The target is a strain normal to the plane of 0.609 % for NiSb2 (Pnnm), with a tolerance of 0.100 %. The setting varied is biaxial strain in the (010) plane, and each point is calculated with PET-MAD-S 1.6 in UPET 0.3.1. Runs are restricted to -1.6, -0.8, +0.8 and +1.6 %, with no intermediate settings possible.

We start at −1.6 % and obtain 1.148 %. The current value is too high. It is known that a crystal that is stretched in a plane usually gets thinner across it. Accordingly, −0.8 % comes next and yields 0.577 %. This meets the target within the tolerance, which ends the search.